## Search over shear strain between [100] and [010] for a chosen mean nearest-neighbour distance of NiPtSi2 (Pm)

The mean nearest-neighbour distance of NiPtSi2 (Pm) depends on the shear strain between [100] and [010]. The aim is a value of 2.3692 Å, within 0.0006 Å. The runs use PET-OMat-S in UPET 0.3.1. Calculations are available only at 0, +1.5, +3 and +4.5 %.

The first run is at 0 %. It gives 2.3735 Å.
The first run used an extreme setting. Its value was too high. Only settings on one side remain. The next run uses +1.5 %. It gives 2.3704 Å.
The change was in the right direction but too small. So the search moves on to +3 %. The value there is 2.3672 Å.
+1.5 % and +3 % are neighbouring settings. The target of 2.3692 Å lies between their results. Neither result is within the tolerance. The closer one is +1.5 %, with 2.3704 Å. A straight line between the two results reaches the target at about +2.1 %.